To find the share of Cs replaced by K that brings the density of Cs2LiLaCl6 (Fm-3m) to 2.648 g/cm³, within a tolerance of 0.040 g/cm³, a sequence of PET-OMat-S calculations was run with UPET. In practice this question can only be addressed at 0, 25, 50, 75 and 100 %, since these are the only settings at which runs are possible.

The first run, at 50 %, gives 2.837 g/cm³. The result exceeds the target, but one run alone does not reveal which way to move, so a further calculation at 100 % follows and gives 2.405 g/cm³. Drawing a straight line through the last two points suggests roughly 72 %, so the run is made at the nearest setting, 75 %, which yields 2.626 g/cm³. As this result falls within the tolerance around the target of 2.648 g/cm³, the search stopped at this point.